The goal here is to find, among 16 films with (11-20) faces that contain phosphorus, a crystal with an ionisation energy of 5.517 eV, within 0.070 eV. Each candidate is calculated separately with r2SCAN in VASP. We start from the band gap of each candidate, which earlier calculations have already provided:

| candidate | crystal structure | film | band gap (eV) |
|---|---|---|---|
| Al2GaAs2P(11-20) | P3m1 | 5.9 Å | 0.691 |
| Al3Ga2Sb4P(11-20) | R3m | 6.4 Å | 0.360 |
| AlGa4P5(11-20) | R3m | 5.8 Å | 0.732 |
| In2SbP(11-20) | P3m1 | 6.7 Å | 0.938 |
| Al4SbAsP2(11-20) | R3m | 8.1 Å | 1.204 |
| Al2In3As3P2(11-20) | R3m | 8.3 Å | 1.628 |
| AlTlAsP(11-20) | P3m1 | 8.2 Å | 1.203 |
| Cd2PCl(11-20) | P3m1 | 4.3 Å | 2.211 |
| B2PN(11-20) | R3m | 10.1 Å | 0.212 |
| AlGa2AsP2(11-20) | P3m1 | 3.9 Å | 2.233 |
| InB3Sb2P2(11-20) | R3m | 9.3 Å | 0.547 |
| Cs4CdAsP(11-20) | R3m | 6.2 Å | 0.692 |
| AlInSbP(11-20) | R3m | 4.3 Å | 1.958 |
| KZnP(11-20) | P6_3/mmc | 6.1 Å | 1.435 |
| Al2InPN2(11-20) | P3m1 | 3.5 Å | 2.343 |
| AlInP2(11-20) | R3m | 8.0 Å | 1.736 |

Earlier results for films with (11-20) faces that contain phosphorus show that those with a larger band gap mostly have a higher ionisation energy. We use this to guide the choice of the next candidate.

First, we calculate AlGa2AsP2(11-20). The result is 5.873 eV.

Too high. The next choice is Cd2PCl(11-20), with a smaller band gap of 2.211 eV, and it yields 5.823 eV.

Since the result is above the target, we look for a smaller band gap. AlInSbP(11-20), at 1.958 eV, gives 5.548 eV.

Since this is close enough to 5.517 eV, we have found the crystal and stop here after three runs.